Here it is shown how the biaxial strain in the (0001) plane can be found at which the strain normal to the plane of MoTeSe (R3m) equals 1.702 % to within 0.200 %. Each run is a calculation with optB86b-vdW in VASP. It should be kept in mind that runs are possible at -2.4, -1.2, +1.2 and +2.4 % and at no other settings.

To begin with, a calculation is made at +2.4 %. It gives -1.702 %. So far the result is too low. It is known that a crystal that is stretched in a plane usually gets thinner across it. Accordingly, -1.2 % is tried next, and 0.848 % is obtained.

The next setting is found with a straight line through the last two runs, which meets the target at about -2.4 %. At -2.4 %, the nearest setting available, a value of 1.687 % is obtained. The required accuracy has been reached, and the search is finished with three runs.